# Finding the biaxial strain in the (001) plane that gives Nb2CrWN4 (Amm2) the wanted volume per atom

The question was at which biaxial strain in the (001) plane the volume per atom of Nb2CrWN4 (Amm2) reached 10.39 Å³, within 0.03 Å³. I answered it with calculations using PET-OMat-S in UPET. I was limited to runs at -2, -1, 0, +1 and +2 %, so no intermediate settings were tried.

My first run was at 0 %. It gave 10.25 Å³. Since stretching a crystal usually gives it more volume and the current value was too low, the next run went to +1 %. That run gave 10.40 Å³. With that run inside the tolerance, the search was complete after two runs.